For Zn2GeSnN4 (Pc), the share of Zn replaced by Mg giving a longitudinal speed of sound of 6.694 km/s within 0.040 km/s is located by calculations with PET-OMat-S in UPET. Calculations are available only at the following settings: 25, 50, 75 and 100 %.

Run 1 is made at 50 % and gives 6.583 km/s. The value is too low. One run does not indicate the direction, so a second run follows at 100 %, giving 6.951 km/s. A linear estimate based on the last two runs points to about 65 %, and the nearest available setting, 75 %, yields 6.777 km/s. The target of 6.694 km/s falls between the results for 50 % and 75 %, which are neighbouring settings. Both results miss it by more than the tolerance. The nearest is 75 %, which gives 6.777 km/s. On a straight line between the two, the target corresponds to roughly 64 %.